At which strain along [1-100] under uniaxial stress does the volume per atom of CrMoB4 (P6/mmm) reach 8.37 Å³, within 0.01 Å³? Calculations with PBE in VASP answer this. Runs could be performed at 0, +0.75, +1.5 and +2.25 % and at no other settings.

To begin with, a run at +2.25 % gives 8.40 Å³. The value so far was too high. Since stretching a crystal usually gives it more volume, the next run moved to +0.75 %, which gave 8.34 Å³. The last two runs, joined by a straight line, point to about +1.50 %. The closest available setting, +1.5 %, gives 8.37 Å³. Since this is within the tolerance of the target value, the search was complete after three runs.